### Which of the crystals that contain potassium has the minimum direct gap we want

Among 14 crystals that contain potassium, I searched for one with a minimum direct gap of 4.814 eV, within 0.200 eV. The calculations used HSE06 in VASP, one candidate per run. The crystal structures had been relaxed beforehand with r2SCAN, a different method from the one used here.

The candidates and their known mean atomic mass:

\begin{tabular}{lrr}
\hline
candidate & structure & mean atomic mass (u) \\
\hline
KTcO4 & I4\_1/a & 33.35 \\
KAs4ClO6 & P6/mmm & 39.19 \\
KScHf2O6 & P4/mmm & 53.70 \\
KLaHf2O6 & P4/mmm & 63.10 \\
KBaTiNbO6 & F-43m & 41.32 \\
K2LiLuCl6 & R-3m & 47.28 \\
K5Cd2As3 & I4/mmm & 64.51 \\
KMgF3 & cubic perovskite & 24.08 \\
KZnP & P6\_3/mmc & 45.15 \\
K2TaNbO6 & P4/mmm & 44.80 \\
KBaHfNbO6 & F-43m & 54.38 \\
K2HgSnTe2S2 & Fmm2 & 89.60 \\
KBaZrNbO6 & F-43m & 45.66 \\
KScZr2O6 & Amm2 & 36.25 \\
\hline
\end{tabular}

Earlier results tell us something about crystals that contain potassium. When the mean atomic mass is higher, the minimum direct gap is mostly smaller. I relied on that.

The first candidate is K5Cd2As3. Its minimum direct gap comes out as 0.196 eV.

The result is below the target. I moved to a crystal with a lower mean atomic mass, KTcO4 with 33.35 u. It comes out at 4.771 eV.

The answer is KTcO4, at 4.771 eV.